A target volume per atom among crystals of 5 elements

Among 12 crystals of 5 elements, find one with a volume per atom of 12.5 Å³ to within 0.4 Å³. Each candidate needs its own MACE-MPA-0 calculation in MACE 0.3.16. The table below gives the known mean atomic mass of each candidate.

| candidate | structure | mean atomic mass (u) |
|---|---|---|
| Al6Ni2PtRh2Ir | I4mm | 73 |
| Sc2Al2GaInN6 | C2 | 34 |
| KSrNbBiO6 | F-43m | 52 |
| BaZrAl4SiGe3 | Pm | 58 |
| YAl2Ga4InN8 | Cm | 41 |
| Al2GaInP3N | Pm | 43 |
| Ba2SrSi6N2O12 | P3 | 33 |
| CrAgMoBiO8 | I-4 | 49 |
| HfTi4RuC2N4 | C2 | 46 |
| Mg4SiGe2SnN8 | P1 | 31 |
| Ga3InAsPN2 | Cm | 57 |
| ZnAl3GaCdO8 | P-1 | 33 |

We use a rule from earlier results for crystals of 5 elements. A higher mean atomic mass usually comes with a larger volume per atom. This guides the choice. The first candidate is Al6Ni2PtRh2Ir. Its volume per atom comes out at 13.2 Å³. Too high. The next candidate should have a lower mean atomic mass. We take BaZrAl4SiGe3 (58 u), which gives 21.7 Å³. BaZrAl4SiGe3 does not follow the rule of thumb. Its result is further from the target. Other things besides the mean atomic mass matter, so we press on. A lower mean atomic mass should bring the value down. So we try Mg4SiGe2SnN8, at 31 u. The result is 12.4 Å³. The search ends here. This crystal is the one.